**Finding the biaxial strain in the (0001) plane that gives VGe2Sb (R3m) the wanted Fermi velocity**

This memo tracks a search on VGe2Sb (R3m). The biaxial strain in the (0001) plane is varied until the Fermi velocity is 2.47 ×10⁵ m/s within 0.01 ×10⁵ m/s. All runs use PBE in CP2K 2026.2. Structures were not relaxed in these runs. They had been relaxed earlier with PBEsol. The calculations cover -1.6, -0.8, 0, +0.8 and +1.6 %. No other settings are available.

Run 1 at +1.6 % gives 2.44 ×10⁵ m/s.

Too low on the first run, which used an end setting. The remaining settings all lie on one side. Next: +0.8 %. Result: 2.47 ×10⁵ m/s.

That meets the target of 2.47 ×10⁵ m/s within the tolerance. No further runs are needed.